Finding the pressure that gives WO3 (P4/ncc) the wanted lattice parameter c

At which pressure does the lattice parameter c of WO3 (P4/ncc) reach 7.844 Å, within 0.009 Å? I answer this question with vdW-DF-C09 calculations in SIESTA. The settings at which I am able to carry out runs are 0, 2, 4 and 8 GPa.

I start with a run at 2 GPa and obtain 7.818 Å. My result is too low at this point. Since pressure usually shortens the lattice parameters, the next setting should be 0 GPa. It gives 7.862 Å. The search ends without a match. 0 GPa and 2 GPa are neighbouring settings whose results bracket 7.844 Å, yet both miss the tolerance. I report 0 GPa as the closest, at 7.862 Å, and a linear interpolation puts the target near 0.8 GPa.